The question here is at which biaxial strain in the (0001) plane the band gap of Ba2TlPCl2 (P-6m2) reaches 0.64 eV, within 0.01 eV. We answer it with PBEsol calculations in PySCF 2.15.1. Before these calculations, the structures were relaxed with a different method, r2SCAN. The choice is limited to 0, +1.5, +3 and +4.5 %. Runs at other settings are not possible.

The first run, at +3 %, gives 0.46 eV. Too low so far. We need a second point to see the trend, and a run at +1.5 % gives 0.55 eV. The last two points, joined by a straight line, suggest about 0.0 %. We take the nearest available setting, 0 %, which gives 0.64 eV. This meets the target of 0.64 eV within the tolerance, so no further runs are needed.